### Share of Cu replaced by Li needed for a given mean nearest-neighbour distance of VCu3S4 (P-43m)

The question is at which share of Cu replaced by Li the mean nearest-neighbour distance of VCu3S4 (P-43m) reaches 2.247 Å, within 0.001 Å. Calculations with PBEsol in SIESTA answer it. Runs are available only at 0, 33.3, 66.7 and 100 %.

Run one is at 66.7 % and gives 2.256 Å. The value is above the target. The direction is not yet known. A second run at 0 % gives 2.239 Å. A linear estimate from the last two runs puts the target near 31 %. The closest setting is 33.3 %, which gives 2.247 Å. The search finished after three runs. The last result is within the tolerance.